### Screening of films with (110) faces for a target electron affinity

This section searches 9 films with (110) faces for an electron affinity of 3.196 eV, within 0.200 eV. Calculations are done individually with VASP, using rSCAN. The input structures were relaxed with PBE prior to this work.

Values of band gap for each candidate, from earlier calculations, are listed below.

```
candidate,crystal structure,film,band gap (eV)
PbSe(110),rock salt,4.4 Å,1.8
C(110),diamond,"16.4 Å, H-capped",2.4
Al5As3P2(110),–,"10 Å, P at the surface",1.1
CsI(110),CsCl type,16.5 Å,3.9
In2Si2O7(110),C2/m,15.7 Å,2.7
MgTe(110),zinc blende,16.1 Å,2.9
PbS(110),rock salt,10.6 Å,0.3
AlAs(110),–,"10 Å, As at the surface",1.1
LiBO2(110),I-42d,8.9 Å,6.3
```

Earlier results for films with (110) faces show that those with a larger band gap mostly have a smaller electron affinity. This guides the choice of candidates. For CsI(110), the first candidate, the calculated electron affinity is 1.286 eV. Below target. Next is PbSe(110), with a smaller band gap (1.8 eV). Result: 3.243 eV. This meets the target of 3.196 eV, so the search ends with this crystal after two runs.